This brief looks among 8 crystals of two elements for one with an effective electron mass of 0.32 mₑ, with a tolerance of 0.02 mₑ. Runs use WC in Quantum ESPRESSO, one candidate at a time. For each candidate, the band gap is already known from earlier calculations:

```json
[
  {"candidate": "KCl", "structure": "rock salt", "band gap (eV)": 5.1},
  {"candidate": "K3Bi", "structure": "Fm-3m", "band gap (eV)": 0.3},
  {"candidate": "KI", "structure": "rock salt", "band gap (eV)": 3.9},
  {"candidate": "SiO2", "structure": "Ama2", "band gap (eV)": 5.8},
  {"candidate": "KBr", "structure": "rock salt", "band gap (eV)": 4.4},
  {"candidate": "KF", "structure": "rock salt", "band gap (eV)": 6.2},
  {"candidate": "InP", "structure": "zinc blende", "band gap (eV)": 0.5},
  {"candidate": "VF2", "structure": "rutile", "band gap (eV)": 0.6}
]
```

I rely on a trend from earlier results for crystals of two elements: those whose band gap is larger mostly have an effective electron mass that is larger. The search begins with InP, with an effective electron mass of 0.04 mₑ. Too low. I pick KI, with a larger band gap of 3.9 eV, and get 0.32 mₑ. This crystal meets the target, which ends the search after two runs.